Sought: a crystal among 14 crystals of three elements whose volume per atom is 27.27 Å³, within 0.60 Å³. The volume per atom is obtained with PBEsol in VASP 6.6.1, for one candidate at a time.

The candidates are listed below together with their known mean atomic mass.

```
candidate  structure  mean atomic mass (u)
Ge2CO6            C2                    28
RbLiF2          C2/c                    33
Co2Ni5Pt      P4/mmm                    76
MnBiO3            R3                    62
Lu3TiN4        Pm-3m                    79
Zr4TiO10      I4/mmm                    38
Ni2CuSn        F-43m                    75
NaAsTe2       P4/mbm                    88
Y2AsN           P3m1                    67
Ge4SnTe5          Cm                   105
K2IrF6         P-3m1                    43
Al2HgTe4         I-4                   109
ZrTa2Au         Ama2                   163
LiYAg2        P4/mmm                    78
```

The choice was guided by earlier results for crystals of three elements, in which the volume per atom is mostly larger where the mean atomic mass is higher. Zr4TiO10 is calculated first. A volume per atom of 10.52 Å³ is obtained. Since the value is too low, a candidate with a higher mean atomic mass is chosen. Al2HgTe4 (109 u) gives 31.68 Å³. A straight line through the last two results puts the target at a mean atomic mass of about 94 u. Of the remaining candidates, NaAsTe2 comes closest with 88 u, and it gives 26.52 Å³. With the result too low, Ge4SnTe5 is taken next, as its mean atomic mass of 105 u is higher. It gives 27.13 Å³. The target 27.27 Å³ is thereby met, so this crystal was taken as the one looked for.